# Reaching a target strain normal to the plane for Ba2ZrTiO6 (P4mm) by varying the biaxial strain in the (001) plane

This section asks which biaxial strain in the (001) plane gives Ba2ZrTiO6 (P4mm) a strain normal to the plane of 1.996 %, within 0.200 %. Each run is a PBE calculation in VASP. We can run calculations at -2, -1, +1 and +2 %, and at no other settings.

A first calculation at +2 % yields -1.520 %. It is well established that a crystal that is stretched in a plane usually gets thinner across it. With the current value too low, the sensible next choice is +1 %, and it yields -0.802 %.

From a linear estimate based on the last two runs, the target lies at about -2.9 %. Running at -2 %, the nearest available setting, yields 2.053 %. The result falls within the tolerance, which completes the search in three runs.